Problem: find one of 11 crystals that contain molybdenum with a density of 6.6 g/cm³, allowing 0.2 g/cm³. Calculations use WC in GPAW, one candidate at a time. For all candidates, the mean atomic mass is available beforehand:

```
candidate     structure  mean atomic mass (u)
TiCuMo     half-Heusler                  69.1
WMo                Cmmm                 139.9
NbMoC2           P4/mmm                  53.2
Mo6As5P           P-62m                  81.8
VMoSi3Ge           Amm2                  50.6
NbMo               R-3m                  94.4
TaMoC2              P-6                  75.2
TiMoSiGe           P3m1                  61.1
NbMoGe4          P4/mmm                  79.9
ZrMo2       cubic Laves                  94.4
Al2Mo            I4/mmm                  50.0
```

The choice is guided by a trend seen in earlier results for crystals that contain molybdenum: a higher mean atomic mass mostly comes with a higher density.

Start with NbMo. The result is 9.3 g/cm³. The result exceeds the target. We therefore choose TiCuMo, whose mean atomic mass is lower (69.1 u), and obtain 6.6 g/cm³. Since this agrees with the target 6.6 g/cm³, the crystal sought has been found.